**The mean nearest-neighbour distance of Si5GeC6 (P3m1) as a function of strain along [11-20] under uniaxial stress**

The question addressed here is at which strain along [11-20] under uniaxial stress the mean nearest-neighbour distance of Si5GeC6 (P3m1) equals 1.8763 Å to within 0.0009 Å. Calculations with PBEsol in VASP are used to answer it. The available runs are restricted to the settings -3, -1.5, 0, +1.5 and +3 %.

The search starts at +3 %, where the result is 1.8956 Å. As the current value is too high and stretching a crystal usually moves its atoms apart, the search moves to 0 %. The result there is 1.8934 Å. Since the last step did not go far enough, the setting is advanced to -3 %, which yields 1.8766 Å. With this result the target of 1.8763 Å is met within the tolerance, and the search ends.

The runs described above are listed below in the order in which they were performed.

<table>
<tr><th>strain (%)</th><th>mean nearest-neighbour distance (Å)</th></tr>
<tr><td>3</td><td>1.8956</td></tr>
<tr><td>0</td><td>1.8934</td></tr>
<tr><td>-3</td><td>1.8766</td></tr>
</table>